For Zr5Hf2N7 (C2/m), the biaxial strain in the (010) plane is sought at which the density equals 9.3 g/cm³ to within 0.1 g/cm³. The calculations use PET-OMat-S in UPET. The available settings are limited to -2.4, -1.2, 0, +1.2 and +2.4 %, and no runs can be made at other values.

A first run is made at 0 %. It gives 9.0 g/cm³.

It is known that stretching a crystal usually lowers its density. With the current value too low, this points to -2.4 % as the next setting, which gives 9.3 g/cm³. Since this is within the tolerance, the search is closed, having taken two runs in total.